### Finding the pressure at which Hf3TiO8 (P2/m) reaches a chosen density

At what pressure does the density of Hf3TiO8 (P2/m) come to 8.315 g/cm³, within 0.020 g/cm³? Calculations with PBE in CP2K will settle this. The calculations are limited to a fixed set of settings, namely 0, 1.5, 3 and 6 GPa, and no values in between are available.

At 0 GPa, the starting point, the result is 8.158 g/cm³. The value so far is too low. Since pressure raises the density, the next setting should lie on the side this indicates, and so we take 1.5 GPa, which gives 8.217 g/cm³.

If we draw a straight line through the last two points, it meets the target near 4.0 GPa. We take 3 GPa, the closest setting we have, and obtain 8.274 g/cm³. The last step went the right way but not far enough, so we go on to 6 GPa. This gives 8.383 g/cm³. Between the neighbouring settings 3 GPa and 6 GPa the result passes the target of 8.315 g/cm³, yet neither run falls within the tolerance. The best we have is 3 GPa, which gives 8.274 g/cm³. If we interpolate linearly, the target corresponds to about 4.1 GPa.